What we set out to find was the pressure that brought the mean nearest-neighbour distance of Al2Co (Cmmm) to 2.45 Å within 0.01 Å, using PBE calculations in SIESTA 5.4.2. Only the settings 0, 5, 10 and 15 GPa are admissible for the calculations.

Our first try was at 0 GPa, which came out at 2.49 Å.

At this point the value was too high. We knew that pressure usually brings the atoms closer together, so we moved to 10 GPa, which gave 2.45 Å.

This result was close enough to the target of 2.45 Å, and the search ended after two runs.